Goal: a mean nearest-neighbour distance of 2.0248 Å for Si3C (P3m1), within 0.0010 Å, by choosing the thickness of a film with (11-20) faces. Method: optB88-vdW, run in SIESTA 5.4.2. Runs are available only at 5.1, 6.8, 8.4 and 10.1 Å.

The starting point is 8.4 Å. There the value is 2.0183 Å. This value is too low. One run does not show which way to go. So a second run is made at 6.8 Å, and it gives 2.0028 Å. The last step made things worse. Going to 10.1 Å instead, on the other side, gives 2.0245 Å. This falls within the tolerance. No further runs are needed.